This entry finds the pressure at which the density of PtIrRuMo3 (Amm2) reaches 14.732 g/cm³, within 0.030 g/cm³. Calculations with PBEsol in VASP 6.6.1 supply each value. Runs are possible at 0, 4, 8, 12 and 16 GPa only.

The first run, at 16 GPa, gives 15.409 g/cm³. The value so far is too high. Since pressure raises the density, the search moves to 12 GPa, which gives 15.246 g/cm³.

A linear estimate from the last two runs puts the target near -0.6 GPa. The run at 0 GPa, the closest setting available, gives 14.716 g/cm³. This result is close enough to 14.732 g/cm³, and the search ends after three runs.